The search covers 10 crystals of three elements. The goal is a minimum direct gap of 3.117 eV, within 0.100 eV. One by one, candidates get an HSEsol calculation in VASP 6.6.1. These calculations start from structures that were already relaxed with LDA. The table below gives the mean atomic mass of each candidate, which is known in advance.

```
candidate         structure  mean atomic mass (u)
LaNbO4                P-4m2                 49.30
Mg2CdO3               P-3m1                 34.84
K3ICl2                P-6m2                 52.52
BaSnO3     cubic perovskite                 60.81
CsLiO              P6_3/mmc                 51.95
HfHg2Se4                I-4                127.94
CsCd4As3             P4/mmm                100.91
ZnSnSb2               I-42d                106.90
NaYF4                  R-3m                 31.31
HfTiO4                I-4m2                 48.39
```

A rule of thumb guides the next pick. In earlier results for crystals of three elements, those with a higher mean atomic mass mostly have a smaller minimum direct gap.

1. The search begins with NaYF4. The calculation gives 9.144 eV.
2. Too high. ZnSnSb2 has a higher mean atomic mass, namely 106.90 u, so it comes next. It gives 0.657 eV.
3. That falls short. Next is BaSnO3, whose mean atomic mass is lower at 60.81 u. The calculation yields 3.121 eV.

The result is within the tolerance of the target value. This crystal is the answer.